We seek the biaxial strain in the (100) plane for which the volume per atom of Ag2AuBi2 (Cmce) equals 21.95 Å³ within 0.04 Å³. The calculations are done with PET-OMAD-S using UPET. Runs were possible only at the settings -2.4, -1.2, 0, +1.2 and +2.4 %.

A first calculation at 0 % returns 22.46 Å³.

The result so far is too high. It is known that stretching a crystal usually gives it more volume. The next run therefore uses -2.4 %. It gives 21.97 Å³. The result falls within the tolerance. In total, the search took two runs.